The task is to find the pressure at which CdAs2 (I4_122) has a lattice parameter a of 8.0564 Å, allowing a deviation of 0.0060 Å. To do so, we perform calculations with PET-MAD-S 1.6 in UPET. The available settings are limited to 0, 0.5, 1 and 1.5 GPa, and the answer must be sought among these.

We begin at 1.5 GPa and obtain 7.9465 Å. The current value is too low. From physics we expect the following: pressure usually shortens the lattice parameters. Following this, we continue with 1 GPa and obtain 7.9830 Å. If we draw a straight line through the last two runs, it meets the target at roughly -0.01 GPa. We therefore take the nearest available setting, 0 GPa, and obtain 8.0595 Å. The result meets the target of 8.0564 Å within the tolerance, and no further runs are needed.